Calculations with r2SCAN in VASP are run on one candidate at a time to find which of 15 crystals that contain chromium has a minimum direct gap of 0.60 eV, within 0.08 eV. The geometries come from an earlier relaxation with PBEsol and were kept as they were for the present calculations.

The following table lists the candidates together with their mean atomic masses, which were available beforehand.

<table>
<tr><th>candidate</th><th>mean atomic mass (u)</th></tr>
<tr><td>CrSnO5 (Pm)</td><td>35.81</td></tr>
<tr><td>MgCrO4 (Cmcm)</td><td>23.38</td></tr>
<tr><td>CrWO4 (P-42_1m)</td><td>49.97</td></tr>
<tr><td>LiCr4SbO8 (I-4m2)</td><td>33.19</td></tr>
<tr><td>ZnCr2O4 (I4_1/amd)</td><td>33.34</td></tr>
<tr><td>Mn3CrAgO8 (C2/m)</td><td>34.82</td></tr>
<tr><td>Li12CrMoN8 (P-4m2)</td><td>15.60</td></tr>
<tr><td>Cr2WSi6 (C222)</td><td>50.70</td></tr>
<tr><td>LiCr4BiO8 (I-4m2)</td><td>39.42</td></tr>
<tr><td>CrMoO6 (Amm2)</td><td>30.49</td></tr>
<tr><td>CrIn6O12 (R-3)</td><td>49.10</td></tr>
<tr><td>CrSi2 (P6_222)</td><td>36.06</td></tr>
<tr><td>Cr2O3 (R-3c)</td><td>30.40</td></tr>
<tr><td>Cr2S3 (R-3)</td><td>40.03</td></tr>
<tr><td>CrIn2O6 (P-31m)</td><td>41.96</td></tr>
</table>

In earlier results for crystals that contain chromium, a smaller minimum direct gap mostly appears together with a higher mean atomic mass, and the search used this relation to decide which candidates to calculate.

1. For ZnCr2O4, the first crystal tried, the result is 2.29 eV.
2. That result is too high, so the next candidate is a crystal with a higher mean atomic mass: Cr2WSi6, whose mean atomic mass is 50.70 u. It gives 0.65 eV.

That result matches the target of 0.60 eV, so this crystal is the one that was sought.